Pressure as a handle on the mean nearest-neighbour distance of BaInP (I4_1md)

The task is to find the pressure that brings the mean nearest-neighbour distance of BaInP (I4_1md) to 2.83 Å, within 0.01 Å, using PET-OMAD-S in UPET. Our options for the calculation are 0, 1.5, 3 and 4.5 GPa. Any answer has to be one of these.

Starting with 0 GPa, the result is 2.89 Å.
With the value too high, and given that pressure usually brings the atoms closer together, the next setting to try is 1.5 GPa. It gives 2.87 Å.
Put a straight line through the last two results and it crosses the target around 4.5 GPa. The closest setting on offer is 4.5 GPa, which gives 2.83 Å.
Close enough to 2.83 Å, and the search ends after three runs.